The volume per atom of 13 crystals of space group I-4 is calculated one candidate after another with PBE in VASP 6.6.1, until one is within 0.90 Å³ of 13.34 Å³. For all candidates the mean atomic mass is known in advance. The values are:

| candidate | mean atomic mass (u) |
|---|---|
| MgCu2SnS4 | 50 |
| K2HgSiSe4 | 78 |
| CaLa4CdSe8 | 96 |
| ZrHfGeSnO8 | 49 |
| ZnCdSn2Sb4 | 113 |
| Cu2HgSiTe4 | 108 |
| BaNiSnTe4 | 118 |
| Li2CuS2 | 28 |
| Zn2SiSnN4 | 42 |
| LuV2BiO8 | 51 |
| ZrHfSiGeO8 | 42 |
| ZnGa2Te4 | 102 |
| ZrNbSi2O8 | 31 |

The choice was guided by earlier results for crystals of space group I-4, in which a higher mean atomic mass mostly comes with a larger volume per atom.

The first candidate is BaNiSnTe4, with a volume per atom of 32.19 Å³.

Too high a value calls for a lower mean atomic mass. The next candidate, LuV2BiO8 with 51 u, gives 12.28 Å³.

The value is below the target, and K2HgSiSe4, with a higher mean atomic mass of 78 u, is tried next. It gives 31.43 Å³.

Based on the results and the rule used to guide the search, the crystal sought should have a mean atomic mass between 51 u and 78 u. None of the remaining candidates falls within these limits, so the search was stopped. The nearest value came from LuV2BiO8 (12.28 Å³).